We search 14 films that contain oxygen for an ionisation energy of 5.2 eV, within 0.2 eV. One candidate is calculated at a time, with r2SCAN in the unnamed code. The structures used here come from an earlier relaxation with PBEsol. For each candidate, the band gap is known from earlier calculations. The table shows these values.

\begin{tabular}{lrrr}
\hline
candidate & crystal structure & film & band gap (eV) \\
\hline
TiWO4(100) & Imm2 & 8.0 Å & 0.243 \\
Ag2O(111) & Pn-3m & 5.4 Å & 0.895 \\
WTeO6(10-10) & R-3 & 7.3 Å & 1.395 \\
AlGa2InO6(100) & – & 13 Å, Al at the surface & 2.649 \\
SnO2(001) & rutile & 4.8 Å & 0.969 \\
HfTiO4(010) & Pc & 4.9 Å & 3.877 \\
Ba2LaTaO6(010) & C2/m & 9.1 Å & 2.603 \\
SrTaNO2(010) & Pmc2\_1 & 17.2 Å & 1.973 \\
Li2VAlO4(100) & – & 10 Å, V at the surface & 0.908 \\
NaCoO2(11-20) & R-3m & 7.2 Å & 0.383 \\
TiCrO4(100) & Pmn2\_1 & 8.7 Å & 0.164 \\
CdSnO3(11-20) & R-3 & 5.5 Å & 1.835 \\
MgZnO2(11-20) & P3m1 & 6.5 Å & 2.568 \\
MgZn2CuO4(110) & – & 8 Å, Mg at the surface & 1.359 \\
\hline
\end{tabular}

The choice follows a trend seen in earlier results for films that contain oxygen. When the band gap is larger, the ionisation energy is mostly higher too.

Candidate 1 is NaCoO2(11-20), with a result of 3.5 eV. Too low. We pick a candidate with a larger band gap, WTeO6(10-10) (1.395 eV). The result is 8.2 eV. A straight line through the last two results puts the target at a band gap of about 0.749 eV. Among those left, Ag2O(111) comes nearest (0.895 eV). It gives 5.4 eV. This is the one that was looked for. The search stops after three runs.